I searched for the share of Al replaced by Ti that gives AlN (rock salt) an entropy at 298 K of 13.88 J/(K·mol of atoms), accepting a deviation of 0.30 J/(K·mol of atoms). All runs used PBEsol with VASP. Runs are possible at 0, 25, 50, 75 and 100 % and at no other settings.

At 75 %, the calculation gives 14.53 J/(K·mol of atoms). Too high, but with only one run the direction is unknown. A run at 50 % gave 13.20 J/(K·mol of atoms). The search ends without a suitable setting. The target of 13.88 J/(K·mol of atoms) lies between the results for 50 % and 75 %, which are neighbouring settings, but neither result falls within the tolerance. The closer of the two is 75 %, with 14.53 J/(K·mol of atoms). A linear interpolation between the two results reaches the target at roughly 63 %.